The question here is which of 10 crystals that contain germanium has a longitudinal speed of sound of 2.966 km/s, within 0.200 km/s. We calculate the longitudinal speed of sound one candidate at a time with PBEsol in GPAW.

We start from what earlier calculations tell us about the mean nearest-neighbour distance of each candidate:

\begin{tabular}{lrr}
\hline
candidate & structure & mean nearest-neighbour distance (Å) \\
\hline
GeO2 & C2/m & 1.900 \\
TaWSi2Ge2 & P4mm & 2.663 \\
NiRu2Si2Ge & P4/mmm & 2.500 \\
ZnGeO2 & Pm & 1.909 \\
Be2SiGeAsP3 & P1 & 2.202 \\
SiGe & wurtzite & 2.401 \\
GePb & wurtzite & 2.724 \\
BeCdGe2As4 & I-4 & 2.361 \\
LuIn2Ge & P4/mmm & 3.001 \\
Ge3C5 & P-43m & 1.770 \\
\hline
\end{tabular}

We can use a trend from earlier results: among crystals that contain germanium, when the mean nearest-neighbour distance goes up, the longitudinal speed of sound mostly goes down. So when the longitudinal speed of sound should be lower, we pick a candidate whose mean nearest-neighbour distance is larger.

1. The first candidate is BeCdGe2As4, which gives 4.751 km/s.
2. The result exceeds the target, so a larger mean nearest-neighbour distance is needed. GePb has 2.724 Å and gives 3.073 km/s.

This is the crystal we were looking for, so the search ends here.